For ScN (zinc blende), we search for the share of Sc replaced by Ga that gives a reflectance at 589 nm of 16.99 % within 0.08 %. The calculations use HSE06 in VASP. The available settings are 0, 25, 62.5, 75 and 100 %, and no others.

At 100 %, the first run yields 14.32 %. A first result below the target at the outermost setting leaves only one direction open. The search therefore turns to 62.5 % and finds 16.06 %. A straight line through the two latest results crosses the target near 42 %. We therefore calculate at 25 %, the nearest setting, and get 16.75 %. Drawing a straight line through the last two results, we expect the target at about 12 %. The nearest setting, 0 %, yields 16.94 %. The value falls within the tolerance, and the search concludes here.